Search over biaxial strain in the (0001) plane for NbN (NiAs type): the maximum zone-centre phonon frequency without LO shift should come to 472 cm⁻¹ within 4 cm⁻¹. Calculations: SevenNet-0, SevenNet. Only the settings -1, 0, +1 and +2 % are open for runs.

Run 1 at 0 % yields 499 cm⁻¹.
Above target. To find the direction, a second run at +1 %: 475 cm⁻¹.
+1 % gives 475 cm⁻¹, within tolerance. Search done after two runs.